The question is at which pressure the band gap of MgGeN2 (P3m1) reaches 1.56 eV, within 0.02 eV. This is answered by calculations with HSE06@PBE in GPAW 26.7.0. The structures used were not relaxed with the present method but had been relaxed earlier with PBEsol. Only a fixed set of settings can be used for the runs, namely 0, 2, 4, 6 and 8 GPa.

The first run, at 4 GPa, gives 1.63 eV.

This is too high, and from one run the direction to go is not known, so a second run is made at 2 GPa. It gives 1.56 eV. This falls within the tolerance, so the search is complete after two runs.